**Locating the pressure at which K2S (antifluorite) reached the desired band gap**

We sought the pressure at which K2S (antifluorite) had a band gap of 4.634 eV, within 0.020 eV, and answered the question with G0W0@PBE in ABINIT. The atomic positions and cells had been relaxed with PBEsol before the present calculations were made. Calculations could be performed at 0, 2, 4, 6 and 8 GPa, and at these settings alone.

The search began at 0 GPa, where the value came out at 4.180 eV. The opening run sat at the limit of the available settings and fell short of the target. With every remaining setting lying on one side, 4 GPa followed and gave 4.562 eV. The previous step had fallen short of the target while going in the right direction, so 6 GPa was taken next. It gave 4.678 eV. Although the target of 4.634 eV lay between the results of the adjacent settings 4 GPa and 6 GPa, neither result fell within the tolerance. 6 GPa came closest, giving 4.678 eV. Interpolating linearly between the two results, the target would have been reached at about 5.2 GPa.